Here we search 10 crystals of space group Cmmm for one with a band gap of 0.856 eV, with a tolerance of 0.030 eV. Each step is a PBE+D3(BJ) calculation in the unnamed code for a single candidate.

From earlier calculations, we already know the formation energy of each candidate. They are listed here.

| candidate | formation energy (eV/atom) |
|---|---|
| AuBiCl4 | -0.6738 |
| ScAuF4 | -2.5620 |
| AuBiBr4 | -0.5881 |
| Ga2CdAs2 | 0.0978 |
| InAuF4 | -1.6168 |
| Ga2CdSb2 | 0.1338 |
| AuBiH4 | 0.4470 |
| AuBiF4 | -1.5258 |
| Ga2CdPb2 | 0.1785 |
| LiBiBr2Cl2 | -1.2868 |

When we look at earlier results for crystals of space group Cmmm, a higher formation energy tends to go with a smaller band gap. That gives us a sensible way to choose.

1. The first candidate is Ga2CdAs2, and its band gap comes out as 0.000 eV.
2. We are below the target, so we go to AuBiCl4, whose formation energy of -0.6738 eV/atom is lower. This gives 0.846 eV.

This lies within the tolerance, so the search ends with this crystal.